The volume per atom of TaVO5 (P2_1/m) should come to 12.71 Å³, within 0.03 Å³. Calculations in UPET with PET-MAD-S 1.6 show at which biaxial strain in the (001) plane this happens. Runs are possible only at -1.2, 0, +1.2 and +2.4 %.

Starting at +1.2 %, the calculation returns 13.06 Å³. The current result is too high. It is known that stretching a crystal usually gives it more volume. This points to 0 %, which gives 12.89 Å³. By a straight line through the two latest runs, the target falls at about -1.3 %. The closest setting, -1.2 %, yields 12.72 Å³. The setting -1.2 % meets the target with 12.72 Å³.

Here are the runs, listed in the order in which they were carried out.

| strain (%) | volume per atom (Å³) |
|---|---|
| 1.2 | 13.06 |
| 0 | 12.89 |
| -1.2 | 12.72 |